# Which of the films that contain titanium has the wanted density of states near the Fermi level

Among 16 films that contain titanium, I looked for one with a density of states near the Fermi level of 1.352 states/eV per atom, give or take 0.030 states/eV per atom. Each candidate was calculated separately with PBEsol in VASP. From earlier calculations we already know the mean nearest-neighbour distance of every candidate:

\begin{tabular}{lrrr}
\hline
candidate & crystal structure & film & mean nearest-neighbour distance (Å) \\
\hline
LaTiSi2(110) & Pmn2\_1 & 10.1 Å & 2.5742 \\
TiNbN2(001) & I4\_1/amd & 10.7 Å & 2.0889 \\
TiTa2N3(001) & I4/mmm & 6.5 Å & 2.0871 \\
ZrTiN2(10-10) & R-3m & 3.6 Å & 2.0495 \\
Ti2InN3(10-10) & P-3m1 & 8.0 Å & 1.9328 \\
HfTiRuN3(010) & Imm2 & 4.1 Å & 2.0281 \\
TiNbCN(110) & P4/mmm & 6.5 Å & 2.1019 \\
TiNi(010) & P2\_1/m & 7.9 Å & 2.4284 \\
Ti2VN3(001) & I4/mmm & 12.5 Å & 2.0222 \\
TiNbGe2(010) & Cmmm & 9.4 Å & 2.6047 \\
TiSi(100) & – & 7 Å, Ti at the surface & 2.6147 \\
TiAl3NiPt(010) & Amm2 & 7.8 Å & 2.5822 \\
TiMo(110) & CsCl type & 11.1 Å & 2.6497 \\
Ti3Mo2N5(11-20) & – & 7 Å, Mo at the surface & 2.0390 \\
TiAl5AgW2(010) & Fmm2 & 13.5 Å & 2.6170 \\
TiVCN(110) & P4/mmm & 10.4 Å & 2.0184 \\
\hline
\end{tabular}

The earlier results for films that contain titanium point to a trend: a larger mean nearest-neighbour distance mostly goes along with a higher density of states near the Fermi level. That's what guides the choice here.

The first calculation is for LaTiSi2(110). It gives 0.775 states/eV per atom.

Since the result is below the target, I picked a crystal with a larger mean nearest-neighbour distance, TiAl5AgW2(010) with 2.6170 Å, and got 0.703 states/eV per atom.

TiAl5AgW2(010) went in the opposite direction to what the mean nearest-neighbour distance suggested, so the mean nearest-neighbour distance is only a rough guide. Since the result is below the target, I picked a crystal with a larger mean nearest-neighbour distance, TiMo(110) with 2.6497 Å, and got 1.358 states/eV per atom.

This crystal fits 1.352 states/eV per atom, which means the search is over after three runs.